This search looks for the biaxial strain in the (100) plane that gives Si2GeN4 (Pm) a mean nearest-neighbour distance of 1.7634 Å, to within 0.0008 Å. Each run is a GFN1-xTB calculation in tblite. The possible settings are -2.4, -1.6, -0.8 and 0 %. Values between them were not calculated.

The search starts at −0.8 %. This gives 1.7699 Å. So far the value was too high. The search moved to −2.4 % because stretching a crystal usually moves its atoms apart. This run gave 1.7618 Å. The results at −2.4 % and −0.8 % lie on either side of the target. So −1.6 % is tried next. It gives 1.7658 Å. The search ended without a suitable setting. The settings −2.4 % and −1.6 % are neighbours, and the target lies between their results. Neither result is within the tolerance. The closest is −2.4 %, with 1.7618 Å. Linear interpolation places the target of 1.7634 Å at about −2.08 %.